One candidate at a time, PBEsol calculations in the unnamed code give the band gap of 13 crystals of space group C2/m until one reaches 1.26 eV, within 0.10 eV.

Candidates and their shortest interatomic distance, from earlier calculations:

| candidate | shortest distance (Å) |
|---|---|
| NaRhS2O8 | 1.446 |
| MnCuO2 | 1.807 |
| In2Ge2O7 | 1.735 |
| AlCu | 2.376 |
| TaAlO4 | 1.809 |
| Si | 2.316 |
| In2Si2O7 | 1.618 |
| LiMnO2 | 1.909 |
| AgRhS2O8 | 1.451 |
| As2Se3 | 2.449 |
| TaAs2 | 2.437 |
| BaBiO3 | 2.135 |
| NaAuO2 | 2.009 |

The choice rests on earlier results for crystals of space group C2/m. There, the band gap is mostly smaller where the shortest interatomic distance is larger.

1. To begin, AlCu was calculated. It gives 0.00 eV.
2. Below target, so BaBiO3 is chosen for its smaller shortest interatomic distance of 2.135 Å. It yields 0.00 eV.
3. To bring the value up, the next candidate has a smaller shortest interatomic distance: MnCuO2 (1.807 Å). It returns 0.00 eV.
4. Too low. A crystal with a smaller shortest interatomic distance comes next: AgRhS2O8, at 1.451 Å. It gives 1.13 eV.
5. The last result is below the target, so the search moves to a smaller shortest interatomic distance. NaRhS2O8, with 1.446 Å, gives 1.35 eV.

Done in five runs: this crystal is the one that was looked for.